At which share of Ge replaced by Si does the maximum atomic spin moment of Co3NiGe2 (Pm) reach 1.268 μB, within 0.002 μB? r2SCAN calculations in VASP answer this. Calculations are available only at the following settings: 0, 25, 50, 75 and 100 %.

The search begins at 75 %, with a result of 1.196 μB.

The value is too low. With only one run the direction is unknown, so a second run follows at 50 %, giving 1.197 μB.

The last step went the right way but not far enough, so the next run is at 0 %. It gives 1.268 μB.

The result meets the target of 1.268 μB within the tolerance, so no further run is needed. The search took three runs.